We search for the biaxial strain in the (001) plane that brings the band gap of TaNbO5 (Pm) to 1.44 eV, with a tolerance of 0.02 eV. Each run uses AM05 in Quantum ESPRESSO 7.5. All structures had been relaxed beforehand with r2SCAN. The calculations can be set up for the following settings and no others: 0, +0.8, +1.6 and +2.4 %.

At 0 %, the first calculation yields 1.75 eV. The first result, taken at an end of the range, was too high. This leaves only one direction open. Running with +0.8 % gives 1.58 eV.

Fitting a straight line to the last two results puts the target near +1.46 %. The run at +1.6 %, the nearest setting, gives 1.51 eV. A straight line through the last two runs reaches the target at about +2.40 %. The nearest available setting is +2.4 %, which gives 1.45 eV. This falls within the tolerance. The search is complete after four runs.